At which biaxial strain in the (100) plane does the effective hole mass of MoSeS (C2/m) reach 0.969 mₑ, to within 0.010 mₑ? Calculations with r2SCAN+D3(BJ) in VASP 6.6.1 are used to find out. Runs are possible at -2, -1, 0, +1 and +2 % and at no other settings.

We begin at 0 %, which gives 0.832 mₑ. This is below the target. With only one result, the direction is not yet known, so a second run at -2 % is needed. It yields 0.964 mₑ. This meets the target. The setting sought is -2 %, where the value is 0.964 mₑ, and two runs were needed to find it.